Locating a target elastic constant C44 among crystals of space group R3m

An elastic constant C44 of 24 GPa, to within 4 GPa, is the aim of a search among 12 crystals of space group R3m. Candidates are calculated one at a time with PBEsol in VASP. The volume per atom of each candidate is known from earlier calculations and is listed below.

\begin{tabular}{lr}
\hline
candidate & volume per atom (Å³) \\
\hline
ZnBeTeSe & 22.4 \\
MgSiN2 & 10.9 \\
Zn3CdSe2S2 & 22.2 \\
AlBP2 & 15.8 \\
CsGeI3 & 39.9 \\
Al3GaInP5 & 21.3 \\
AlGaO3 & 9.6 \\
Zn2BeS3 & 17.5 \\
VInC2 & 13.6 \\
Al2Ga2InP5 & 21.3 \\
TiNb3CN3 & 10.4 \\
AgBiPI & 25.7 \\
\hline
\end{tabular}

For crystals of space group R3m, a larger volume per atom has mostly been found together with a lower elastic constant C44. The next candidate is chosen on this basis.

For Al2Ga2InP5, taken first, the elastic constant C44 is found to be 39 GPa. Since the target has been exceeded, Zn3CdSe2S2 is chosen for its larger volume per atom of 22.2 Å³, and it gives 22 GPa. This crystal is therefore the one sought, and the search is ended.